## Hg4PbS5 (Imm2): determination of the biaxial strain in the (100) plane that yields a target mean nearest-neighbour distance

This section describes a search for the biaxial strain in the (100) plane that brings the mean nearest-neighbour distance of Hg4PbS5 (Imm2) to 2.613 Å, with a tolerance of 0.001 Å. All runs use PBE in Quantum ESPRESSO. No setting other than -2, -1, 0, +1 and +2 % can be used in a run.

Starting at +2 %, the first result is 2.632 Å. The next setting is 0 %, since the value so far is too high and stretching a crystal usually moves its atoms apart. The run with 0 % returns 2.619 Å. The last two runs are joined by a straight line, which meets the target at roughly -0.9 %. A run at -1 %, the nearest available setting, yields 2.613 Å. This is within the tolerance around the target of 2.613 Å, and the search is ended after three runs.